A crystal with a lattice parameter c of 6.282 Å, within a tolerance of 0.050 Å, is sought among 10 crystals of space group Pmc2_1 that contain boron. Calculations are performed one crystal at a time, with PET-OMat-S in UPET.

The mean atomic mass of each candidate is already known and is listed below.

| candidate | mean atomic mass (u) |
|---|---|
| AlBP2 | 24.9 |
| FeCoB2 | 34.1 |
| AlBPN | 20.7 |
| AlBN2 | 16.5 |
| CrFeB2 | 32.4 |
| FePtB2 | 68.1 |
| FeNiB2 | 34.0 |
| CoNiB2 | 34.8 |
| HfTiB2 | 62.0 |
| Fe2CoNiB4 | 34.1 |

The choice of candidates is guided by earlier results for crystals of space group Pmc2_1 that contain boron, in which a higher mean atomic mass mostly goes with a larger lattice parameter c.

A first calculation for CrFeB2 gave a lattice parameter c of 5.480 Å. Being below the target, the result points to a higher mean atomic mass. For HfTiB2 (mean atomic mass 62.0 u), the calculation gave 6.316 Å. The target of 6.282 Å is thereby met within the tolerance, and this crystal is identified as the one sought.